This entry records a search among 12 crystals that contain potassium for one with a maximum zone-centre phonon frequency without LO shift of 221.5 cm⁻¹, within 20.0 cm⁻¹. Candidates are calculated one after another with r2SCAN, using the unnamed plane-wave code.

The candidates and their mean nearest-neighbour distance, taken from earlier calculations, are shown below.

| candidate | mean nearest-neighbour distance (Å) |
|---|---|
| KLaRu2O6 (Amm2) | 2.08 |
| KLaHf2Se6 (P4/mmm) | 2.79 |
| K3NbO8 (I-42m) | 1.83 |
| KSn2Cl5 (I4/mcm) | 2.73 |
| KLaZr2O6 (P4/mmm) | 2.23 |
| K2HF (P4/mmm) | 2.72 |
| K2ICl (P4/mmm) | 3.38 |
| KLaSn2O6 (Pmm2) | 2.18 |
| K3Ta2NbO9 (P4/mmm) | 2.16 |
| K4PCl (R-3m) | 3.20 |
| K2GeF6 (P-3m1) | 2.03 |
| KNbO3 (R-3) | 2.06 |

Earlier results for crystals that contain potassium show that those with a larger mean nearest-neighbour distance mostly have a lower maximum zone-centre phonon frequency without LO shift, which guides the choice of candidate.

The first calculation, for KSn2Cl5, gives a maximum zone-centre phonon frequency without LO shift of 259.9 cm⁻¹.

This is too high, so a crystal with a larger mean nearest-neighbour distance is tried next: K4PCl, whose mean nearest-neighbour distance is 3.20 Å. It gives 225.4 cm⁻¹.

This crystal is therefore the one that was looked for, and no further candidates need checking.